# Search over share of In replaced by Al for a set mean nearest-neighbour distance in In2AsP (Cm)

Runs with PET-OMat-S in UPET are used to pin down the share of In replaced by Al at which the mean nearest-neighbour distance of In2AsP (Cm) equals 2.4253 Å, to within 0.0050 Å. We can run at 0, 16.7, 66.7, 83.3 and 100 % and at no other settings.

A first calculation at 100 % comes out at 2.4087 Å. As the opening run used the end-most setting and the result was too low, the search can only go one way from here. 83.3 % gave 2.4220 Å. That is within the tolerance of the target, so the search stops here after two runs.